**Locating a crystal with a specified bulk modulus among crystals that contain potassium**

Among 9 crystals that contain potassium, a crystal with a bulk modulus of 30.91 GPa, within 2.00 GPa, was sought. Candidates were calculated one after another with SevenNet-0+D3(BJ) in SevenNet.

The table below lists the formation energy of the candidates, as obtained in earlier calculations.

```
candidate	structure	formation energy (eV/atom)
K3NaS2O8	P-3m1	-2.0209
K2BaMgP2O8	P-3m1	-2.7096
KLaSn2O6	Amm2	-2.2605
K2PdF6	Fm-3m	-2.0982
RbKBi2F8	P2/m	-2.6201
K3NaSe2O8	P-3m1	-1.5139
K3NaTe2O8	P-3m1	-1.5042
KNaNb2O6	R3	-2.4695
KNa4AgSb2	R-3m	-0.4021
```

Earlier results for crystals that contain potassium showed that those with a higher formation energy mostly had a lower bulk modulus, and this guided the choice of candidates.

1. The calculation for RbKBi2F8, the first candidate, gave 46.07 GPa.
2. The result was too high. A candidate with a higher formation energy was therefore chosen, KLaSn2O6 at -2.2605 eV/atom, and it gave 142.25 GPa.
3. The result for KLaSn2O6 moved away from the target, against the rule of thumb, which showed that the formation energy was not all that mattered. The search was continued. As the result lay above the target, KNa4AgSb2 was taken next for its higher formation energy of -0.4021 eV/atom, and it gave 22.34 GPa.
4. The value fell short of the target, and K3NaTe2O8, whose formation energy of -1.5042 eV/atom was lower, was calculated next. It gave 31.37 GPa.

It was thus the crystal the search had aimed at, and no further candidates were examined.